The aim was to find the biaxial strain in the (110) plane for which the minimum direct gap of BAsO4 (I-4) equals 5.111 eV within 0.010 eV. All runs used revPBE+D3(BJ) in Quantum ESPRESSO. Structural relaxation had been carried out beforehand using PBEsol. Calculations are available only at the following settings: 0, +1, +2 and +3 %.

The first setting, 0 %, gives a value of 5.143 eV. A value above the target at the limiting setting restricted the search to the settings on the opposite side. Accordingly, +2 % was chosen for the second run, and it gave 5.014 eV. The target lies between the results at 0 % and +2 %, so the next run was made at +1 %. It gives 5.114 eV. This agrees with the target of 5.111 eV within the tolerance, and the search ends after three runs. Interpolation between the calculated points places the exact value of 5.111 eV near +1.03 %.